Biaxial strain in the (001) plane required for a given mean nearest-neighbour distance in Cd4Te2SeS (Pm)

The biaxial strain in the (001) plane at which Cd4Te2SeS (Pm) attains a mean nearest-neighbour distance of 2.639 Å, within 0.002 Å, is sought through calculations with PBEsol in VASP. The computed data cover only the settings -3, -1.5, 0, +1.5 and +3 %.

The first run, at 0 %, gives 2.628 Å. The result is too low, and because stretching a crystal usually moves its atoms apart, the correction points toward +3 %. The run there gives 2.652 Å. A straight line through the last two runs reaches the target at about +1.4 %, and the nearest available setting, +1.5 %, gives 2.638 Å. This is within the tolerance of the target, and the search ends.

A complete list of the runs, in the order made, follows.

| strain (%) | mean nearest-neighbour distance (Å) |
|---|---|
| 0 | 2.628 |
| 3 | 2.652 |
| 1.5 | 2.638 |